We look for the pressure at which the density of ZrIr2MoSi2 (Pmc2_1) equals 11.774 g/cm³, allowing a tolerance of 0.020 g/cm³. The answer comes from calculations with CHGNet 0.3.0 in the chgnet package. For this question, results exist at 0, 2, 4 and 8 GPa only.

Run one is made at 0 GPa. It gives 11.355 g/cm³. Because pressure raises the density, a result that is too low tells us which side to search on. The next run uses 4 GPa and gives 11.582 g/cm³. Drawing a straight line through the last two points gives about 7.4 GPa for the target. The nearest setting we can use is 8 GPa. It gives 11.785 g/cm³. The value is within the tolerance, which completes the search after three runs.

The table below lists every run described above, in the order in which it was carried out.

```
pressure (GPa)	density (g/cm³)
0	11.355
4	11.582
8	11.785
```